## Determination of the share of Si replaced by Ge that yields a target Young's modulus in SiC (zinc blende)

The target is a Young's modulus of 455.89 GPa for SiC (zinc blende), within 5.00 GPa. The corresponding share of Si replaced by Ge is located by a sequence of r2SCAN calculations in VASP. Within the present scheme, calculations are possible exclusively at 0, 25, 50, 75 and 100 %.

The initial run is made at 75 % and yields 395.60 GPa. The first result lies below the target, but the direction in which to proceed cannot be inferred from one run. At 100 %, the value is 377.43 GPa. Since the last step went the wrong way, the setting is moved to the opposite side, to 25 %, where the value is 445.98 GPa. The value moved towards the target but not far enough. Continuing in the same direction, the run at 0 % gives 471.74 GPa. No available setting meets the tolerance. The neighbouring settings 0 % and 25 % bracket the target of 455.89 GPa, and of these 25 % comes closest, with 445.98 GPa. Interpolating linearly between them gives an estimate of about 15 %.